### A hunt through crystals that contain thallium for a given maximum zone-centre phonon frequency without LO shift

The search covers 12 crystals that contain thallium. The goal is a maximum zone-centre phonon frequency without LO shift of 791 cm⁻¹, within 10 cm⁻¹. One by one, candidates get a PET-OMat-S+D3(BJ) calculation in UPET.

For each candidate, the mean nearest-neighbour distance comes from earlier calculations. They are listed here.

```
candidate             mean nearest-neighbour distance (Å)
LaMgTlMoO6 (F-43m)                                 2.1136
TlAgHg2Te4 (I-42m)                                 2.7963
Ga2Tl2Se3S (P3m1)                                  2.5730
GaTlSeS (P-6m2)                                    2.5532
GaTlS2 (P-6m2)                                     2.4851
CsTlICl (P4mm)                                     3.2376
GaTlTeSe (P-6m2)                                   2.6956
Ga3TlGe4Te4 (Cm)                                   2.5541
K2TlAgF6 (Fm-3m)                                   2.4116
LiTlC (half-Heusler)                               2.3870
Tl2Te5 (I4/m)                                      2.9464
LuTlPI (R3m)                                       2.8627
```

The choice follows a trend seen in earlier results for crystals that contain thallium. In these crystals, the maximum zone-centre phonon frequency without LO shift mostly falls as the mean nearest-neighbour distance rises. A larger mean nearest-neighbour distance usually means a lower maximum zone-centre phonon frequency without LO shift.

First up is LiTlC, with a maximum zone-centre phonon frequency without LO shift of 350 cm⁻¹.

To bring the value up, we need a smaller mean nearest-neighbour distance. LaMgTlMoO6 has 2.1136 Å and gives 790 cm⁻¹.

The result is within the tolerance of the target value. This crystal is the answer.